## Finding the biaxial strain in the (001) plane that gives Pt2Ru2Si3Ge (Pm) a target in-plane stress

This search asks at which biaxial strain in the (001) plane the in-plane stress of Pt2Ru2Si3Ge (Pm) reaches 3.945 GPa, within 1.000 GPa. PET-OMAD-S calculations in UPET answer it. The data set contains runs at -3, -1.5, +1.5 and +3 % only.

We start at −3 % and obtain −10.878 GPa. So far the result is too low. Because more stretching needs more tensile stress, the next run uses −1.5 % and obtains −5.017 GPa.

Drawing a straight line through the last two results, we expect the target at about +0.8 %. The run at +1.5 %, the nearest option, yields 4.614 GPa. With this result inside the tolerance, the search is complete.